### A set electron affinity sought among films with (100) faces that contain sulfur

Goal: among 12 films with (100) faces that contain sulfur, a crystal with an electron affinity of 2.0 eV (within 0.1 eV). Each candidate was run singly with HSE06 in VASP. Before these runs, the structures had been relaxed using PBEsol. The table below records the band gap of the candidates, taken from earlier calculations.

```
candidate          crystal structure                     film  band gap (eV)
Rb3Tl2AuS3(100)                    –  10 Å, Tl at the surface          0.770
RbAuS(100)                      Cmcm                   16.5 Å          2.856
Sc2GeS4(100)                   I-4m2                    7.8 Å          1.395
Pb2SeS(100)                   Pmn2_1                    8.6 Å          1.579
Zn3Hg3Se4S2(100)                   –   11 Å, S at the surface          1.861
Sn5S2O8(100)                       –   12 Å, S at the surface          0.662
KHS(100)                      P2_1/m                    8.4 Å          3.991
Ba6Sr5Ca4S15(100)                  –  11 Å, Ca at the surface          2.592
MgHg2Te2S(100)                  Imm2                    4.5 Å          1.842
Mg4CdS5(100)                   I-4m2                    8.1 Å          3.693
In2CuPS2(100)                  I-4m2                    4.0 Å          1.889
VBS4(100)                        I-4                    5.0 Å          1.629
```

For films with (100) faces that contain sulfur, earlier results showed band gap and electron affinity moving in opposite directions: where the band gap was larger, the electron affinity was mostly smaller. The candidates were chosen accordingly.

Started with Pb2SeS(100), which gave 3.3 eV. Above target, so the search went to Ba6Sr5Ca4S15(100), whose band gap of 2.592 eV is larger. Result: 2.3 eV. The last two results, joined by a straight line, placed the target near a band gap of 2.896 eV. The nearest candidate left, RbAuS(100) at 2.856 eV, was run next and gave 2.0 eV. That matched the target of 2.0 eV within the tolerance, and the search among crystals stopped here.